Question: at which biaxial strain in the (0001) plane does the volume per atom of Zn3CdTe4 (P3m1) reach 31.76 Å³, within 0.05 Å³? Calculations with CHGNet 0.3.0 in the chgnet package are used to answer it. Only the following settings can be checked: -1.2, 0, +1.2 and +2.4 %.

At 0 %, the starting point, the result is 31.04 Å³. The value so far is too low. Since stretching a crystal usually gives it more volume, the next run moves to +1.2 %, which gives 31.39 Å³. From the last two points, a linear estimate places the target at about +2.5 %. The run at +2.4 %, the closest setting, returns 31.73 Å³. The result meets the target (31.76 Å³) within tolerance. Search complete.